At which biaxial strain in the (0001) plane does the effective electron mass of YScB2O6 (R-3) reach 1.76 mₑ, within 0.01 mₑ? I answered this with PBE calculations in VASP 6.6.1. The only settings available for runs are 0, +1, +2 and +3 %.

I started at 0 %, which gives 1.81 mₑ.
Since the starting setting was already an extreme one and the result was too high, I could only move in one direction. The next run, with +1 %, gives 1.77 mₑ.
This meets the target of 1.76 mₑ within the tolerance, and I stopped after two runs.